At which pressure does the volume per atom of Ni3Ge (Cu3Au type) reach 10.778 Å³, within 0.030 Å³? We answer this with PBEsol calculations in VASP. The choice is limited to 0, 4, 8 and 12 GPa, the only settings at which runs can be made.

At 0 GPa, the first result is 10.957 Å³. The value is too high. Since pressure lowers the volume per atom, the next setting to try is 8 GPa, which gives 10.592 Å³. From the last two runs, a linear estimate puts the target at about 3.9 GPa. At 4 GPa, the nearest available setting, the result is 10.766 Å³. This is within the tolerance, so the search stops here.

For reference, the table gives every run in the order in which it was done.

```
pressure (GPa)  volume per atom (Å³)
0                             10.957
8                             10.592
4                             10.766
```